We search 9 crystals that contain oxygen for a density of 4.588 g/cm³, within 0.100 g/cm³, calculating one candidate at a time with MACE-MPA-0 in MACE. For every candidate, the mean atomic mass is known in advance:

| candidate | mean atomic mass (u) |
|---|---|
| Sr2NbFeO6 (P4/mmm) | 42.0 |
| SrHfTiPbO6 (Pmmm) | 61.7 |
| BaSr2Hf3O9 (P4/mmm) | 66.1 |
| Sr2GaSbO6 (I4/m) | 46.3 |
| GdZnPO (R-3m) | 67.4 |
| Mg3ZnCoO5 (Imm2) | 27.7 |
| Rb3K3Ag2O2 (P-4m2) | 62.1 |
| BaSnB2O6 (R-3) | 37.4 |
| NaLaRu2O6 (Imm2) | 46.0 |

Within crystals that contain oxygen, earlier results link a higher mean atomic mass to a higher density in most cases. This points the search to the next candidate. Starting with NaLaRu2O6, we obtain a density of 6.345 g/cm³. The last value is too high. A lower mean atomic mass points to BaSnB2O6, at 37.4 u, which gives 4.639 g/cm³. This crystal is therefore the one sought, and the search ends after two runs.